### A search among crystals that contain cadmium for a chosen effective electron mass

The task here is to find, among 10 crystals that contain cadmium, a crystal whose effective electron mass is 0.09 mₑ within 0.01 mₑ. Each candidate is calculated in turn with PBE in GPAW. The crystal structures used here had been relaxed beforehand with PBEsol. As a starting point, earlier calculations supply the band gap of each candidate, summarised below.

\begin{tabular}{lr}
\hline
candidate & band gap (eV) \\
\hline
Cd3SnTeSe3 (P3m1) & 0.60 \\
Li2ZnCdF6 (R3) & 3.96 \\
MgSc2Al2CdO8 (Pm) & 2.96 \\
MgZn2Cd3O6 (Cm) & 0.53 \\
Zn3CdO4 (Pm) & 0.35 \\
Cs2CdSnBr5Cl (Amm2) & 0.53 \\
Mg3Zn6Cd3Se8S4 (Cm) & 1.25 \\
ZnCdSn2O6 (R3) & 1.31 \\
MgCd4O5 (I-4) & 0.34 \\
CdF2 (fluorite) & 3.05 \\
\hline
\end{tabular}

To guide the choice, we rely on earlier results for crystals that contain cadmium: in these, a larger band gap is mostly found together with a larger effective electron mass.

We begin with Cs2CdSnBr5Cl, whose effective electron mass comes out at 0.29 mₑ. The result lies above the target, and we therefore turn to a crystal with a smaller band gap: MgCd4O5, whose band gap is 0.34 eV. It gives 0.09 mₑ. This value lies within the tolerance of the target, so this crystal is the one we were looking for.